Among 8 films with (110) faces that contain selenium, the task is to identify a crystal whose ionisation energy equals 5.4 eV within 0.1 eV. Each candidate in turn is calculated with HSE06 in VASP 6.6.1. The crystal structures used here had been relaxed beforehand with r2SCAN. Earlier calculations provide the band gap of each candidate, and the table below summarises them.

\begin{tabular}{lrrr}
\hline
candidate & crystal structure & film & band gap (eV) \\
\hline
GaCuSe2(110) & I-42d & 7.9 Å & 2.19 \\
HgSe(110) & zinc blende & 10.9 Å & 0.99 \\
PbSe(110) & rock salt & 11.0 Å & 0.59 \\
InAgSe2(110) & I-42d & 4.3 Å & 2.82 \\
TlCuSe2(110) & I-42d & 8.3 Å & 0.73 \\
SnSe(110) & rock salt & 12.6 Å & 0.99 \\
InCuSe2(110) & I-42d & 8.2 Å & 1.59 \\
ZnCu2GeSe2S2(110) & Pmn2\_1 & 10.0 Å & 2.11 \\
\hline
\end{tabular}

Among films with (110) faces that contain selenium, earlier results show that those with a larger band gap mostly also have a higher ionisation energy. This trend guided the choice of candidates.

As a starting point, PbSe(110) is calculated, giving an ionisation energy of 4.8 eV.

The value falls short of the target, and the search therefore moves to a larger band gap. For InCuSe2(110), with a band gap of 1.59 eV, the result is 5.7 eV.

As this is above the target, the next candidate is HgSe(110), whose band gap of 0.99 eV is smaller. Its calculation yields 5.8 eV.

Against the rule of thumb, HgSe(110) lies further from the target than the previous candidate. Evidently the band gap is not all that counts, and further candidates are considered. Since the result lies above the target, the next candidate should have a smaller band gap. This is TlCuSe2(110), with 0.73 eV, and its calculation gives 5.4 eV.

This crystal therefore meets the target of 5.4 eV, and no further candidates need to be examined.